**Finding the share of Pb replaced by Sn that gives PbS (rock salt) the wanted mean nearest-neighbour distance**

This page tracks a search: what share of Pb replaced by Sn brings the mean nearest-neighbour distance of PbS (rock salt) to 2.867 Å, to within 0.004 Å? The calculations use LDA in VASP. Only 0, 25, 50, 75 and 100 % are available as settings for the runs.

At 0 %, the first calculation yields 2.928 Å. We begin at the edge of the range and get a value that is too high. This leaves one direction open, so we continue with 50 % and obtain 2.888 Å. A straight line through the last two points meets the target at roughly 76 %. At 75 %, the nearest setting, we get 2.868 Å. The result falls within the tolerance, and we stop after three runs.